At which biaxial strain in the (0001) plane does the volume per atom of In2S3 (R-3m) reach 20.9 Å³, within 0.1 Å³? Calculations with LDA in CP2K answer this. The available settings are -1.5, -0.75, 0, +0.75 and +1.5 %. No others can be used.

At +0.75 %, the first run yields 21.4 Å³. A value that is too high calls for a change of setting. Since stretching a crystal usually gives it more volume, the change went toward 0 %. This gave 21.2 Å³.

The step helped but was too small. Going on to −0.75 % gives 21.1 Å³. Drawing a straight line through the last two results gives about −2.25 %. The run at −1.5 %, the nearest setting, yields 20.9 Å³. The value falls within the tolerance. The search took four runs in all.